For SiC (zinc blende), the strain along [110] under uniaxial stress giving a longitudinal speed of sound of 12.144 km/s (within 0.006 km/s) is determined by a series of PBEsol runs in Quantum ESPRESSO 7.5. Calculations are available for -2.4, -1.6, -0.8 and 0 % only.

At 0 %, the first run yields 12.098 km/s. Since the value at the extreme setting was already too low, the search is limited to the settings on one side. -0.8 % is tried next and gives 12.143 km/s. The target of 12.144 km/s is met within the tolerance, and the search is stopped.